**Matching the density of states near the Fermi level to a target across crystals that contain indium**

The goal is a density of states near the Fermi level of 0.116 states/eV per atom, to within 0.003 states/eV per atom, among 8 crystals that contain indium. Candidates are calculated one after another with PBEsol in GPAW with local orbitals. Relaxation of the structures had been done earlier, with r2SCAN. The table gives the known mean atomic mass of every candidate.

| candidate | mean atomic mass (u) |
|---|---|
| Ga2InBi2As (I-4m2) | 124.52 |
| In2Cu3Sb (Amm2) | 90.34 |
| In2GeTe2S2 (Imm2) | 88.80 |
| InAg3 (Cu3Au type) | 109.61 |
| In2Cu3Bi (Amm2) | 104.88 |
| In3Pd2 (P-3m1) | 111.46 |
| Ga2In2Te3Se (Pmm2) | 103.86 |
| In2Cu3Sn (Amm2) | 89.83 |

In earlier results for crystals that contain indium, mean atomic masses and densities of states near the Fermi level mostly move in opposite directions: a higher mean atomic mass, a lower density of states near the Fermi level. The selection follows this trend.

Starting with InAg3, the density of states near the Fermi level comes out at 0.306 states/eV per atom. The result is above the target. We move to a higher mean atomic mass and take Ga2InBi2As (124.52 u), which gives 0.115 states/eV per atom. The crystal fits the target 0.116 states/eV per atom. The search is finished.